# How biaxial strain in the (0001) plane controls the volume per atom of SrPtTeO6 (P312)

Goal of this search: a volume per atom of 13.693 Å³ for SrPtTeO6 (P312), with a tolerance of 0.040 Å³. The setting varied is biaxial strain in the (0001) plane. Calculations use PBEsol in VASP. The choice of settings is fixed. Calculations can be done at -4.5, -3, -1.5 and 0 %, and at no other values.

We start at 0 %. The result is 14.195 Å³. We know that stretching a crystal usually gives it more volume. The current value is too high. This points to -3 % as the next setting. The result is 13.816 Å³. Next comes a linear estimate. The last two runs point to about -4.0 %. At -4.5 %, the closest setting, the result is 13.616 Å³. So no available setting works. The neighbours -4.5 % and -3 % bracket 13.693 Å³, but both results fall outside the tolerance. -4.5 % is closest, with 13.616 Å³. A straight line through the two results meets the target at roughly -3.9 %.